Among 8 crystals of space group P31m, one with a Debye temperature of 718 K, within 20 K, is sought. The Debye temperature is obtained with GFN1-xTB in tblite, one candidate per run. The mean nearest-neighbour distance of each candidate is known from earlier calculations and is listed below.

```
candidate	mean nearest-neighbour distance (Å)
B6AsN5	1.63
Al3Ga2InP6	2.42
Ga5InAs3P3	2.45
Si5PbC6	1.95
AlGa2In3P6	2.44
TaSi5C6	1.95
Si3Ge2PbC6	1.96
Si5SnC6	1.93
```

The candidates are crystals of space group P31m. For such crystals of space group P31m, earlier results link a larger mean nearest-neighbour distance with a lower Debye temperature in most cases. The choice relies on this link.

AlGa2In3P6 is calculated first and gives 324 K.

To bring the value up, Si3Ge2PbC6 is calculated next, with a smaller mean nearest-neighbour distance of 1.96 Å. It yields 620 K.

Below target. Next is Si5SnC6, chosen for its smaller mean nearest-neighbour distance (1.93 Å), with the result 798 K.

Above target. Next is Si5PbC6, chosen for its larger mean nearest-neighbour distance (1.95 Å), with the result 710 K.

This crystal meets the target, which ends the search.